Which of 9 crystals of space group I4/mmm has a Debye temperature of 150.81 K, within 20.00 K? Candidates are calculated one at a time with PET-MAD-S 1.6 in UPET. For each candidate, the mean nearest-neighbour distance has been calculated before. These values are summarised in the table that follows.

<table>
<tr><th>candidate</th><th>mean nearest-neighbour distance (Å)</th></tr>
<tr><td>HfAuGe</td><td>2.69</td></tr>
<tr><td>Nb7V</td><td>2.83</td></tr>
<tr><td>PtBi2</td><td>2.97</td></tr>
<tr><td>Zr2HfN3</td><td>2.26</td></tr>
<tr><td>YSc2InN4</td><td>2.30</td></tr>
<tr><td>Pb4CI4</td><td>2.99</td></tr>
<tr><td>Ti3MoC4</td><td>2.16</td></tr>
<tr><td>CuAgSn</td><td>2.72</td></tr>
<tr><td>Zr2TaC2N</td><td>2.24</td></tr>
</table>

Among crystals of space group I4/mmm, a larger mean nearest-neighbour distance mostly goes with a lower Debye temperature. This is known from earlier results. We use it to choose the next candidate. The search starts with Zr2HfN3, which gives 547.30 K. The result is above the target. A larger mean nearest-neighbour distance is chosen next: CuAgSn, with 2.72 Å, which gives 164.25 K. The crystal therefore meets the target. No further candidates were examined.